Screening crystals that contain indium by elastic constant C12

This search goes through 14 crystals that contain indium to find one with an elastic constant C12 of 50 GPa, within 4 GPa. Candidates are calculated one by one with PBEsol, using the unnamed code. The following table gives the volume per atom of the candidates, taken from earlier calculations.

| candidate | structure | volume per atom (Å³) |
|---|---|---|
| In6Sb2AsP3 | P3m1 | 28.79 |
| In3SbP2 | I-4m2 | 28.25 |
| GaInAg2 | P4/mmm | 18.25 |
| Mg3In2 | R-3m | 23.07 |
| GaInCu2O4 | P-3m1 | 12.25 |
| In2CuAu | P-3m1 | 20.03 |
| Ga2InP3 | P6_3mc | 21.81 |
| Al2GaIn2As5 | R3m | 24.87 |
| InNiCu2 | P4/mmm | 13.16 |
| In2CuO4 | spinel | 12.64 |
| In5AsP4 | I-4 | 25.91 |
| LiIn2Ge | Heusler | 21.39 |
| In2Ni3Cu | P-6m2 | 15.43 |
| In2O3 | R-3 | 13.49 |

Among crystals that contain indium, a larger volume per atom mostly goes with a lower elastic constant C12, as earlier results show. We use this to choose among the candidates.

We start with In2CuO4, which gives 129 GPa.

The result is above the target. The next choice is a crystal with a larger volume per atom: Al2GaIn2As5, at 24.87 Å³. It gives 41 GPa.

From the last two results, a straight line points to a volume per atom near 23.62 Å³. Mg3In2 is nearest among those left, with 23.07 Å³, and gives 36 GPa.

The result for Mg3In2 moved away from the target, against the rule of thumb. So the volume per atom does not decide everything. The search continues. To raise the result, we choose a smaller volume per atom. The candidate LiIn2Ge (21.39 Å³) gives 51 GPa.

The value is within the tolerance. This crystal is therefore the one sought, and the search ends after four runs.